This workflow searches 10 single layers for one whose in-plane Young's modulus equals 84 N/m to within 2 N/m, calculating candidates one after another with PBEsol in CP2K.

As a starting point, the workflow draws on earlier calculations of the mean nearest-neighbour distance, listed here for every candidate.

```
candidate	mean nearest-neighbour distance (Å)
ZrSn2S6	2.5920
GaInSe2	2.5666
SnSe2	2.7500
Sb2Se3	2.8524
MoTe2	2.7364
BP	1.8506
Sb2Te3	3.0513
Sb2S3	2.7269
MoTeS	2.5269
ZrHf2S6	2.5266
```

Since, among single layers, the in-plane Young's modulus has mostly been lower where the mean nearest-neighbour distance is larger, the workflow takes this into account when choosing the next candidate. The first candidate is BP, whose in-plane Young's modulus comes out as 136 N/m. This is too high, so the next candidate should have a larger mean nearest-neighbour distance. The choice is ZrHf2S6, whose mean nearest-neighbour distance is 2.5266 Å, and it gives 84 N/m. This crystal is therefore the one the search was looking for, and the search ends after two runs.